**Finding the pressure that gives KIn9Co2 (P6/mmm) the lattice parameter c we want**

For KIn9Co2 (P6/mmm), we look for the pressure that brings the lattice parameter c to 4.272 Å, within 0.003 Å. Each run uses PBE in VASP. The runs are limited to 0, 0.5, 1 and 2 GPa, and nothing in between.

Our first try is at 0 GPa, and it comes out at 4.288 Å.

Right now we are too high. Here the physics helps: pressure usually shortens the lattice parameters. That points us to 1 GPa, which gives 4.255 Å.

If we draw a straight line through the last two points, it reaches the target near 0.48 GPa. We run the closest available setting, 0.5 GPa, and get 4.271 Å.

That is within the tolerance, so we stop here after three runs.